Following the lattice parameter a of CdS (wurtzite) as the share of Cd replaced by Hg changes, up to the target value

Here the task is to find which share of Cd replaced by Hg gives CdS (wurtzite) a lattice parameter a of 4.2304 Å, within 0.0020 Å, and PBE calculations in the unnamed code do the work. Now, runs can be done at 0, 33.3, 66.7, 83.3 and 100 %, but not at any other setting.

We start at 100 %, which gives 4.2387 Å. The first run lay at the limit of the available settings, and its value is too high. Of the settings left, 66.7 % is taken next. The result is 4.2226 Å. Drawing a straight line through the last two points puts the target near 83 %, so we go to 83.3 %, the closest available setting, and get 4.2308 Å. So we have hit the target of 4.2304 Å within the tolerance, and it took three runs in total.

To keep track of everything, the table below collects every run described above, in the order it was made.

```
share replaced (%)   a (Å)
100                 4.2387
66.7                4.2226
83.3                4.2308
```